### A target band gap among films that contain aluminium

This search goes through 10 films that contain aluminium one at a time, calculating the band gap with PBE in GPAW 26.7.0, until one reaches 1.281 eV within 0.080 eV.

The table gives the mean nearest-neighbour distance of each candidate, taken from earlier calculations.

| candidate | crystal structure | film | mean nearest-neighbour distance (Å) |
|---|---|---|---|
| LaMgAlAu(110) | F-43m | 10.2 Å | 2.94 |
| Al2Rh4S9(0001) | – | 8 Å, Al at the surface | 2.34 |
| RbAlF4(100) | P4/mbm | 5.2 Å | 1.96 |
| Ti2AlPt2Si3(010) | – | 9 Å, Al at the surface | 2.45 |
| TiAl3Ga(001) | – | 10 Å, Ga at the surface | 2.71 |
| Al2AsP(010) | Cm | 7.9 Å | 2.38 |
| AlGa4Sb5(100) | Imm2 | 4.4 Å | 2.64 |
| LaCeAl2Si2(010) | Imm2 | 8.5 Å | 2.68 |
| AlIn2Sb3(100) | I-4m2 | 4.6 Å | 2.74 |
| Al3PN2(110) | Cmc2_1 | 5.0 Å | 1.94 |

Going by earlier results for films that contain aluminium, candidates with a larger mean nearest-neighbour distance should mostly have a smaller band gap, so the choice is made on that basis.

Starting with AlGa4Sb5(100), we obtain 1.035 eV. The result is below the target, so we moved to Al2AsP(010), whose mean nearest-neighbour distance is smaller at 2.38 Å. It gives 1.280 eV. This crystal matches the target of 1.281 eV, and the search stops.